Question: which of 10 films that contain yttrium has a surface energy of 1.50 J/m², within 0.06 J/m²? The surface energy is calculated one candidate at a time with r2SCAN in the unnamed code.

The table lists the mean nearest-neighbour distance of each candidate, taken from earlier calculations.

```
candidate	crystal structure	film	mean nearest-neighbour distance (Å)
LaYO3(001)	C2/m	5.7 Å	2.270
Y2Hf2O7(010)	C2/m	4.7 Å	1.998
Y2ZnPt(110)	P4/mmm	10.1 Å	2.907
YNiBi(110)	half-Heusler	11.3 Å	2.696
Y2GaInN4(11-20)	R-3m	6.7 Å	2.101
YSc2In2N5(100)	C2/m	9.4 Å	2.173
YPb3(111)	Cu3Au type	11.3 Å	3.224
YZrN2(10-10)	R-3m	9.5 Å	2.194
YPtSb(110)	half-Heusler	11.5 Å	2.771
Y2AlSi2(100)	Immm	8.2 Å	2.661
```

Among films that contain yttrium, a larger mean nearest-neighbour distance has mostly gone with a lower surface energy in earlier results. The search uses this to pick candidates.

The first candidate is YPb3(111). Its surface energy comes out as 0.42 J/m². Too low. Y2AlSi2(100), whose mean nearest-neighbour distance is 2.661 Å, is smaller in mean nearest-neighbour distance and gives 1.49 J/m². This crystal meets the target within the tolerance. The search stops here.